Among 15 crystals that contain scandium, we seek one with a density of 7.6 g/cm³ within 0.2 g/cm³. The calculations use PBEsol as implemented in Quantum ESPRESSO 7.5, one candidate at a time.

Each candidate is listed with its known mean atomic mass.

```
candidate              mean atomic mass (u)
Sc2Cd3O6 (R3m)                         47.6
La2ScIn9 (P-3m1)                      113.0
Sc2AlNi3 (P-3m1)                       48.8
YSc2N3 (C2/m)                          36.8
ScAlGaN3 (Imm2)                        30.6
ScIn3N4 (P-43m)                        55.7
Cs2ScCuCl6 (P-3m1)                     58.7
LiScS2 (R-3m)                          29.0
ScN (P6_3/mmc)                         29.5
ScB3N4 (Amm2)                          16.7
ScAlB2N4 (Pm)                          18.7
ScNbC2 (R-3m)                          40.5
Sc2BiSb (P4/mmm)                      105.2
BaSrScNbO6 (R3)                        45.9
ScAuGe (half-Heusler)                 104.9
```

Among crystals that contain scandium, those with a higher mean atomic mass mostly have a higher density, according to earlier results. The search uses this trend.

Our first candidate, Cs2ScCuCl6, yields 3.6 g/cm³. The value lies below the target, so we move to a higher mean atomic mass. La2ScIn9 has 113.0 u and gives 7.6 g/cm³. The target, 7.6 g/cm³, is thus met by this crystal. In total the search took two runs.